To find, among 10 crystals that contain indium, the one with a maximum zone-centre phonon frequency without LO shift of 250 cm⁻¹, within 20 cm⁻¹, I calculated the candidates one by one using PBEsol in the unnamed plane-wave code. The following table gives the bulk modulus of all the candidates, as found in earlier calculations.

| candidate | structure | bulk modulus (GPa) |
|---|---|---|
| In2Co | I4/mcm | 53 |
| AlGa2InO6 | R3 | 205 |
| Ca2In2O5 | C2/c | 114 |
| AlIn2Cu3O6 | C2/m | 149 |
| ScAl2InO6 | Cm | 174 |
| YSc4InN6 | Cm | 196 |
| In7Sb3As4 | R3m | 49 |
| Al5InP6 | P3m1 | 83 |
| Ga2InAs3 | Imm2 | 61 |
| In6Rh | P4/mmm | 60 |

The choice was guided by earlier results for crystals that contain indium, where those with a higher bulk modulus mostly also have a higher maximum zone-centre phonon frequency without LO shift. To begin with I took In6Rh, which gave 171 cm⁻¹. This was too low, which called for a higher bulk modulus. I chose Ga2InAs3 at 61 GPa, and the result was 259 cm⁻¹. That makes this crystal the one being looked for, and the search stops here.